The aim is to find which of 15 crystals of space group Fm-3m has an effective electron mass of 0.338 mₑ, within 0.020 mₑ. The effective electron mass is calculated for one candidate at a time, with PBE in SIESTA 5.4.2.

The candidates are listed below together with their minimum direct gap. Each value is taken from earlier calculations.

```json
[
  {"candidate": "LiScAg2Cl6", "minimum direct gap (eV)": 1.8},
  {"candidate": "La2ScInO6", "minimum direct gap (eV)": 2.9},
  {"candidate": "Ba2TaBiO6", "minimum direct gap (eV)": 2.8},
  {"candidate": "BaTi2SnO6", "minimum direct gap (eV)": 1.7},
  {"candidate": "Mg2ZrSnO6", "minimum direct gap (eV)": 0.8},
  {"candidate": "Ba2TaAlO6", "minimum direct gap (eV)": 3.5},
  {"candidate": "K2NbSbO6", "minimum direct gap (eV)": 1.5},
  {"candidate": "K2NaAsCl6", "minimum direct gap (eV)": 3.2},
  {"candidate": "K2PtBr6", "minimum direct gap (eV)": 0.9},
  {"candidate": "Ca2ZrTiO6", "minimum direct gap (eV)": 2.4},
  {"candidate": "K2TeBr6", "minimum direct gap (eV)": 2.1},
  {"candidate": "NaLiTa2O6", "minimum direct gap (eV)": 2.2},
  {"candidate": "RbLiTa2O6", "minimum direct gap (eV)": 2.1},
  {"candidate": "K2SnBr6", "minimum direct gap (eV)": 1.0},
  {"candidate": "K2AuSbCl6", "minimum direct gap (eV)": 1.6}
]
```

Earlier results for crystals of space group Fm-3m point to a relation between minimum direct gap and effective electron mass. A larger minimum direct gap mostly comes with a larger effective electron mass. The search is guided by this relation. The first calculation is for BaTi2SnO6. It yields an effective electron mass of 0.619 mₑ. Since the result is too high, Mg2ZrSnO6 is chosen next for its smaller minimum direct gap of 0.8 eV. It yields 0.255 mₑ. A straight line through the last two points indicates a minimum direct gap of about 1.0 eV, and K2SnBr6, whose minimum direct gap of 1.0 eV is the nearest among the rest, returns 0.326 mₑ. This value is within the tolerance. The search thus ends after three runs with this crystal.